### Search among crystals of space group Cmmm for a target transverse speed of sound

The question is which of 12 crystals of space group Cmmm has a transverse speed of sound equal to 2.418 km/s to within 0.100 km/s. Candidates are calculated one after another with PET-OMat-S, using UPET.

The mean nearest-neighbour distance of each candidate, known from earlier calculations, is listed below.

| candidate | mean nearest-neighbour distance (Å) |
|---|---|
| Ir2RuWO8 | 1.9830 |
| MoSe2O9 | 1.8322 |
| NiAg3 | 2.8172 |
| MnNi2Pd2Pt3 | 2.7008 |
| Ta2NiO6 | 1.9643 |
| Hf4CN | 2.2584 |
| Ta3VO8 | 2.0174 |
| Fe4Co3Pd | 2.4737 |
| MnFe2Co | 2.4441 |
| NbWSi4 | 2.6588 |
| LaNiCu4 | 2.5750 |
| Y2MgNiAu | 2.8250 |

The choice is guided by earlier results for crystals of space group Cmmm: in these, the transverse speed of sound is mostly lower where the mean nearest-neighbour distance is larger. For Ir2RuWO8, the first crystal calculated, the transverse speed of sound comes out as 3.122 km/s. Since the value exceeds the target, the search moves to a larger mean nearest-neighbour distance. Hf4CN, at 2.2584 Å, gives 2.736 km/s. A straight line through the last two results puts the target at a mean nearest-neighbour distance of about 2.4853 Å. Of the remaining candidates, Fe4Co3Pd (2.4737 Å) comes nearest. It gives 2.370 km/s. This is the crystal that was looked for. No further candidates are examined.